For ZrSeS (single layer), the question is which biaxial strain in its plane gives an effective electron mass of 0.48 mₑ, within 0.01 mₑ. Calculations with GLLB-SC, run in GPAW 26.7.0, are used to answer it. Before these calculations, the structures had been relaxed with another method, PBEsol. The data set covers the settings -1.6, -0.8, 0, +0.8 and +1.6 % and no others.

We begin at +1.6 %, where the calculation gives 0.50 mₑ.

The search began at one boundary of the settings, where the value proved too high. Moving to the only side left, it tries +0.8 % and finds 0.48 mₑ.

That result is close enough to the target of 0.48 mₑ, and no further runs are needed.